This search aims to identify, among 14 films with (11-20) faces, one whose ionisation energy equals 6.425 eV within 0.300 eV. The ionisation energy of each candidate is computed individually with HSE06@PBE in GPAW. All calculations used structures that had previously been relaxed with PBE.

For each candidate, the band gap has already been calculated. The values are as follows.

| candidate | crystal structure | film | band gap (eV) |
|---|---|---|---|
| MgO(11-20) | P6_3/mmc | 7.0 Å | 4.532 |
| MgZrO3(11-20) | R3c | 8.0 Å | 5.271 |
| Zn2SeS(11-20) | P3m1 | 9.9 Å | 3.120 |
| KYS2(11-20) | R-3m | 4.0 Å | 4.088 |
| K4ZnP2(11-20) | R-3m | 8.5 Å | 0.865 |
| ZnBeTeS(11-20) | R3m | 5.9 Å | 2.214 |
| Ca2NF(11-20) | R-3m | 5.3 Å | 1.233 |
| GaBP2(11-20) | P3m1 | 3.5 Å | 1.975 |
| Al2AsP(11-20) | P3m1 | 7.9 Å | 2.518 |
| LuF3(11-20) | P-3m1 | 5.8 Å | 9.165 |
| NaInF4(11-20) | R-3m | 7.8 Å | 6.200 |
| SnPbTeS(11-20) | R3m | 8.8 Å | 1.423 |
| MgCd2Te3(11-20) | P3m1 | 4.7 Å | 2.884 |
| Li2TaNbO6(11-20) | R-3 | 7.8 Å | 4.627 |

In earlier results for films with (11-20) faces, the ionisation energies and band gaps mostly rise together: a larger band gap goes with a higher ionisation energy. The search draws on this.

The search starts with LuF3(11-20), for which the calculation gives 10.532 eV. The result lies above the target. Moving to a smaller band gap, the next candidate is Li2TaNbO6(11-20) (4.627 eV), which gives 8.107 eV. A linear estimate through the last two points indicates a band gap of about 1.479 eV for the target. The remaining candidate nearest to this is SnPbTeS(11-20), at 1.423 eV, which gives 4.860 eV. On a linear estimate from the last two results, the target corresponds to a band gap of about 2.967 eV. The nearest remaining candidate is MgCd2Te3(11-20), with 2.884 eV. It gives 6.039 eV. The straight line defined by the two most recent results reaches the target at a band gap near 3.362 eV. Accordingly, Zn2SeS(11-20) is calculated next, its band gap of 3.120 eV being the closest among those left. The result is 6.606 eV. The result matches the target of 6.425 eV within the tolerance, so this crystal is the one sought, found after five runs.